**Determination of the biaxial strain in the (001) plane at which MnFe2Ni3 (P2/m) attains a specified in-plane stress**

The aim is an in-plane stress of 4.202 GPa (tolerance 0.800 GPa) for MnFe2Ni3 (P2/m), to be reached by adjusting the biaxial strain in the (001) plane. All runs are carried out with VASP 6.6.1 at the PBEsol level. No settings other than -2, -1, +1 and +2 % are available for runs.

Starting at -2 %, the calculation yields -9.957 GPa.

So far the value is too low. It is known that more stretching needs more tensile stress, and the search is therefore moved to +1 %, where 4.052 GPa results.

The target of 4.202 GPa is thus reached at +1 %, with 4.052 GPa.